We search 12 crystals of space group P3m1 for a bulk modulus of 187.82 GPa within 6.00 GPa. The bulk modulus of each candidate is calculated separately with PET-OMAD-S+D3(BJ) in UPET. Earlier calculations provide the volume per atom for every candidate. The following table collects these values.

```
candidate,volume per atom (Å³)
Mg2ZnCdSe4,24.83
In2SbP,28.77
Al4TeSeS2,23.00
AlIn2As3,25.59
Si2SnC3,11.91
Cd6TeSe3S2,27.01
GaInAsN,18.41
MgZn2SeS2,20.72
AlGa2As2P,21.27
Sc2AlInN4,13.20
Mg3Te2Se,29.64
Si4SnC5,11.20
```

Among crystals of space group P3m1, a larger volume per atom mostly goes with a lower bulk modulus. This is known from earlier results. We use it to choose the next candidate.

The first calculation, for AlIn2As3, gives 62.95 GPa.

The value lies below the target. The next choice is Si4SnC5, with a smaller volume per atom of 11.20 Å³. It gives 199.36 GPa.

A linear estimate from the last two results places the target near a volume per atom of 12.42 Å³. The closest remaining candidate is Si2SnC3, at 11.91 Å³, which gives 184.95 GPa.

This crystal is the one that was sought. Its value matches the target of 187.82 GPa within the tolerance.